### Matching a required minimum direct gap across crystals that contain tungsten

We sought to identify which of 13 crystals that contain tungsten has a minimum direct gap of 0.907 eV, to within 0.070 eV, by calculating the minimum direct gap of one candidate at a time with PBEsol in Quantum ESPRESSO. Prior to these calculations, all structures were relaxed with rev-vdW-DF2.

For each candidate the mean atomic mass is already available, and the values are listed below.

```
candidate   structure  mean atomic mass (u)
WSiGe2O8           P3                    40
WMo3Te8          Imm2                   124
W4TeSe5S2        P3m1                   110
WMo3O12            Pm                    41
WMoTe4          P-6m2                   132
WMoTe2Se2        P3m1                   115
WMo3S8           Imm2                    61
WMo3Te6Se2      P-6m2                   116
WCl2O2         Pmc2_1                    57
WMo3Se8          Imm2                    92
W4Te7Se          P3m1                   142
WTe2         P6_3/mmc                   146
WSeS              R3m                    98
```

Earlier data for crystals that contain tungsten suggest that the mean atomic mass and the minimum direct gap vary in opposite directions: where the mean atomic mass is higher, the minimum direct gap is mostly smaller. The choice of candidates followed this pattern. The search started with WSeS, yielding 1.735 eV. To lower the value, a candidate with a higher mean atomic mass was selected. W4Te7Se, with 142 u, gave 0.640 eV. Linear estimation from the two most recent results points to a mean atomic mass of about 131 u. Among the remaining crystals, WMoTe4, with 132 u, is closest and gave 0.917 eV. As the value lies within the tolerance, this is the crystal sought, found after three runs.